Target: a minimum direct gap of 1.37 eV, within 0.07 eV. Candidates: 11 crystals of three elements. Method: AM05 in SIESTA, one candidate per run.

Each candidate has a mean nearest-neighbour distance from earlier calculations. These are listed below.

| candidate | mean nearest-neighbour distance (Å) |
|---|---|
| MgPb2S3 (Immm) | 2.7607 |
| LiBiF6 (R-3) | 2.0374 |
| HfPbO3 (cubic perovskite) | 2.2327 |
| MgZnSe2 (P6_3mc) | 2.5067 |
| NaNF6 (Fm-3m) | 1.6537 |
| MgZnO2 (P4/mmm) | 2.1247 |
| LaTaO4 (P-4m2) | 2.1646 |
| Zn6Se5S (P3m1) | 2.4122 |
| Al2SbP (P-4m2) | 2.4864 |
| SnPbO3 (cubic perovskite) | 2.2271 |
| Si6GeSn (R3m) | 2.4138 |

Earlier results for crystals of three elements show that those with a larger mean nearest-neighbour distance mostly have a smaller minimum direct gap. This guides the choice of candidates. The search starts with LiBiF6, which gives 2.23 eV. The value is too high. The candidate Zn6Se5S has a larger mean nearest-neighbour distance, 2.4122 Å, and its result is 1.62 eV. Linear estimate from the last two results: a mean nearest-neighbour distance of about 2.5658 Å. The closest remaining candidate is MgZnSe2, at 2.5067 Å. Result: 1.72 eV. MgZnSe2 moved the value away from the target. The mean nearest-neighbour distance is therefore not the only factor, and the search continues. Since the value is above the target, the search moves to a larger mean nearest-neighbour distance. MgPb2S3, at 2.7607 Å, yields 1.38 eV. With this result inside the tolerance, the crystal is identified and the search is complete after four runs.